Rh (fcc): density against pressure

The workflow varies the pressure for Rh (fcc). It stops when the calculated density is within 0.04 g/cm³ of 13.45 g/cm³. All runs use PET-OMAD-S in UPET 0.3.1. Calculations are restricted to the settings 0, 5, 10, 15 and 20 GPa.

The search starts at 10 GPa. The result is 13.11 g/cm³. The value so far is too low. Since pressure raises the density, the next setting is taken from the side this points to. That setting is 20 GPa. It gives 13.45 g/cm³. This meets the tolerance. The workflow ends the search.